Screening crystals of space group Fm-3m that contain fluorine by volume per atom

The task: find one of 10 crystals of space group Fm-3m that contain fluorine whose volume per atom is 17.1 Å³, within 0.4 Å³. We calculate candidates one by one with PBE in VASP 6.6.1.

The mean atomic mass needs no new calculation. The table shows it for each candidate.

| candidate | mean atomic mass (u) |
|---|---|
| SiH8N2F6 | 10.5 |
| YF7 | 27.7 |
| IrGeF6 | 47.4 |
| Cs2LiMoF6 | 48.3 |
| InF7 | 31.0 |
| Rb2NbTlF6 | 58.2 |
| Rb2TlNiF6 | 54.8 |
| BeAg2F6 | 37.6 |
| CdTeF6 | 44.2 |
| Rb2AuPtF6 | 67.7 |

For crystals of space group Fm-3m that contain fluorine, earlier results link the two properties: when the mean atomic mass is higher, the volume per atom is mostly larger. We choose candidates with this in mind.

First we calculate InF7. We get 10.1 Å³. The value falls short. We choose Rb2TlNiF6, whose mean atomic mass of 54.8 u is higher. The calculation yields 17.7 Å³. Fit a straight line to the last two results. The target sits at a mean atomic mass of about 52.9 u. Cs2LiMoF6, with 48.3 u, is the best match left and yields 16.9 Å³. So this crystal is the one we want. The search ends.